The goal is to find which of 12 films that contain yttrium has a surface energy of 1.109 J/m², within 0.030 J/m². The surface energy is calculated with PET-OMat-S in UPET, one candidate at a time.

The next table shows one value per candidate. It is the mean nearest-neighbour distance, taken from earlier calculations.

| candidate | crystal structure | film | mean nearest-neighbour distance (Å) |
|---|---|---|---|
| YB2C2(101) | P4/mbm | 10.2 Å | 1.7083 |
| YN(001) | rock salt | 14.6 Å | 2.3792 |
| Y2Sc2Si3(11-20) | P-6m2 | 4.7 Å | 2.6632 |
| YTaO4(110) | C2/c | 9.5 Å | 1.9668 |
| YCdPt(110) | I4mm | 10.3 Å | 2.8748 |
| Y2Ni2BiSb(11-20) | R3m | 6.8 Å | 2.6692 |
| YSb(110) | rock salt | 13.0 Å | 3.0569 |
| Y4TaN5(110) | I4 | 5.3 Å | 2.1775 |
| Y2Pd2Pb(100) | P4/mbm | 3.9 Å | 2.8962 |
| YMg2(10-10) | P6_3/mmc | 15.6 Å | 3.1221 |
| YScInN3(010) | Imm2 | 7.1 Å | 2.2949 |
| YSc(11-20) | WC type | 10.3 Å | 3.2843 |

We use a trend to guide the search. For films that contain yttrium, earlier results link a larger mean nearest-neighbour distance to a lower surface energy in most cases. I started with Y4TaN5(110). The calculation gives 1.446 J/m². This result is too high. So the next candidate should have a larger mean nearest-neighbour distance. I chose Y2Ni2BiSb(11-20), with a mean nearest-neighbour distance of 2.6692 Å. It gives 1.127 J/m². This crystal meets the target. No further candidates need to be checked.